**Crystals that contain tin screened for longitudinal speed of sound**

Which of 11 crystals that contain tin has a longitudinal speed of sound of 10.597 km/s, within 0.100 km/s? The longitudinal speed of sound is calculated with LDA in the unnamed code, one candidate at a time.

Values of mean nearest-neighbour distance from earlier calculations are available for all candidates and are shown in the following table.

| candidate | mean nearest-neighbour distance (Å) |
|---|---|
| BaSrTiSnO6 (Pmm2) | 2.0916 |
| GeSn3 (P2/m) | 2.6471 |
| Si7SnC8 (F-43m) | 1.8886 |
| Li8SnO6 (P6_3cm) | 1.9086 |
| Ge2SnPbSe4 (P4/mmm) | 2.8883 |
| Zn6SnO8 (Fm-3m) | 2.0846 |
| Ge3SnSe2S6 (R-3m) | 2.4379 |
| Cu3Au4PdSn4 (C2/m) | 2.6553 |
| HfSnPb2O6 (C2/m) | 2.1524 |
| Ti4Fe8Sn3C (Pm-3m) | 2.4193 |
| Ca2HfSnO6 (C2/m) | 2.0896 |

Among crystals that contain tin, a larger mean nearest-neighbour distance has mostly gone with a lower longitudinal speed of sound in earlier results, and the search uses this as a guide. We start with Ca2HfSnO6: 6.842 km/s. Below target, so the search moves to Si7SnC8, with a smaller mean nearest-neighbour distance (1.8886 Å), and obtains 10.537 km/s. This crystal fits the requirement within the tolerance, which completes the search after two runs.